## Finding the biaxial strain in its plane that gives W2Se3S (single layer) a target minimum direct gap

At which biaxial strain in its plane does the minimum direct gap of W2Se3S (single layer) come to 1.69 eV, within 0.01 eV? We answer this with calculations using r2SCAN+rVV10 in VASP. The setup permits runs at 0, +0.5, +1 and +2 %. No intermediate or further settings enter the calculation.

Starting at 0 %, we find 1.75 eV. The first run uses the outermost setting and returns a value that is too high, so every remaining candidate lies on one side of it. The next run uses +1 % and gives 1.63 eV. A straight line through the two latest runs points to about +0.50 %. The closest available setting, +0.5 %, returns 1.69 eV. At +0.5 % the value is 1.69 eV, close enough to 1.69 eV. The search takes three runs.